Which of 11 crystals of space group R-3 has a shear modulus of 44.57 GPa, within 3.00 GPa? We calculate the shear modulus for one candidate at a time, using MACE-MPA-0+D3(BJ) in MACE 0.3.16.

The table below lists the volume per atom of each candidate. These values come from earlier calculations.

```
candidate  volume per atom (Å³)
LaTaPb2O6                  15.6
NbCuO3                     11.6
Li2NbBiO6                  11.6
Li2TaVO6                   10.0
Li2TaAsO6                   9.8
GeBiTe3                    32.2
Li2ReCl6                   22.1
Sc2GaInO6                  12.2
NaTaO3                     13.0
AlGaBi2O6                  11.5
YAl3O6                     11.1
```

I used a trend from earlier results for crystals of space group R-3. In these, a larger volume per atom mostly comes with a lower shear modulus.

The first candidate is GeBiTe3. Its shear modulus comes out as 16.87 GPa. This is too low. So we pick a crystal with a smaller volume per atom: LaTaPb2O6, with 15.6 Å³. It gives 35.72 GPa. That value is too low. We move to a smaller volume per atom and take NaTaO3, whose volume per atom is 13.0 Å³. The result is 44.70 GPa. This result is within the tolerance, so the search is over. This is the crystal we wanted.